Which of 10 films that contain oxygen has a band gap of 4.091 eV, to within 0.080 eV? The band gap is obtained candidate by candidate from HSE06 calculations in the unnamed plane-wave code. Earlier calculations give the mean nearest-neighbour distance of each candidate, as listed in the following table.

| candidate | crystal structure | film | mean nearest-neighbour distance (Å) |
|---|---|---|---|
| LaBiO4(001) | C2/c | 8.3 Å | 2.11 |
| Y2ZnNiO6(11-20) | R-3 | 8.1 Å | 1.93 |
| NiWO4(010) | P2/c | 16.9 Å | 1.84 |
| ScVO4(001) | I4_1/a | 7.9 Å | 1.77 |
| SrCa4O5(010) | C2/m | 3.4 Å | 2.16 |
| AlCuO2(10-10) | P6_3/mmc | 12.3 Å | 1.86 |
| BeO(101) | P4_2/mnm | 4.6 Å | 1.51 |
| Ag2SeO4(001) | Fddd | 15.7 Å | 1.85 |
| SrW2O6(010) | C2/m | 13.2 Å | 1.93 |
| Ba4P2O(110) | Cmce | 16.2 Å | 2.81 |

In earlier work on films that contain oxygen, crystals with a larger mean nearest-neighbour distance were mostly found to have a smaller band gap. The search uses this tendency to select candidates. The search begins with Ba4P2O(110), whose band gap comes out as 1.502 eV. The value lies below the target. The search therefore moves to SrCa4O5(010), with a smaller mean nearest-neighbour distance of 2.16 Å, and obtains 3.345 eV. As the result falls short of the target, the next candidate has a smaller mean nearest-neighbour distance. This is Y2ZnNiO6(11-20), at 1.93 Å, which gives 1.956 eV. With Y2ZnNiO6(11-20), the result moves away from the target, which shows that the mean nearest-neighbour distance is not all that counts. The search is continued. Since the result is too low, BeO(101) is chosen next for its smaller mean nearest-neighbour distance (1.51 Å). Its calculation yields 6.923 eV. Joining the two latest results by a straight line gives a mean nearest-neighbour distance of roughly 1.75 Å for the target. Among those left, ScVO4(001) (1.77 Å) is nearest, and its result is 4.040 eV. With its result inside the tolerance, this crystal is the one sought, and no further candidates are examined.